Aim of this experiment: find the shear strain between [0001] and [1-100] that brings the minimum optical phonon frequency of WS2 (P6_3/mmc) to 21 cm⁻¹ (tolerance 1 cm⁻¹). Method: r2SCAN+D3(BJ), as implemented in the unnamed code. For this question, only the settings 0, +2.25, +4.5 and +6.75 % are open to us in the runs.

Run 1 is made at 0 %. Result: 26 cm⁻¹. The first run used a setting at one end of the available range, and its result came out too high. Only settings on one side are left to try, so the next run uses +2.25 %. It gives 24 cm⁻¹. Since the last step moved toward the target but fell short, we continue in the same direction to +4.5 %, which yields 21 cm⁻¹. Since this value is within the tolerance, we stop here, after three runs.